The task is to find the share of Zn replaced by Mg that gives Zn3CdSeS3 (R3m) a mean nearest-neighbour distance of 2.42 Å, to within 0.01 Å. The mean nearest-neighbour distance is calculated with r2SCAN in VASP 6.6.1. Runs are possible at 0, 33.3, 66.7 and 100 % and at no other setting.

A first calculation at 0 % gives 2.39 Å. With the first run at the edge of the range and its value too low, one side of the range is closed. The next run is at 33.3 %. Its value is 2.40 Å.

By a linear estimate, the target lies at about 100 %. The closest setting we can use is 100 %, which gives 2.48 Å. The target lies between the results at 33.3 % and 100 %. The next run is therefore at 66.7 %, between the two, and gives 2.42 Å. This value is close enough to the target of 2.42 Å. No further run is needed.